## Tuning the mean nearest-neighbour distance of SnO2 (rutile) by biaxial strain in the (100) plane

This search concerned the biaxial strain in the (100) plane needed for SnO2 (rutile) to reach a mean nearest-neighbour distance of 2.0308 Å, within 0.0004 Å. The mean nearest-neighbour distance was calculated with rigid-ion Morse, using LAMMPS 22 Jul 2025. The calculations were restricted to the settings -3.6, -2.4, -1.2 and 0 %, and no other values were accessible.

The first value obtained, at -1.2 %, was 2.0376 Å. The value so far was too high. Since stretching a crystal usually moves its atoms apart, the next run used -3.6 %, which gave 2.0305 Å. This met the target within the tolerance, which concluded the search.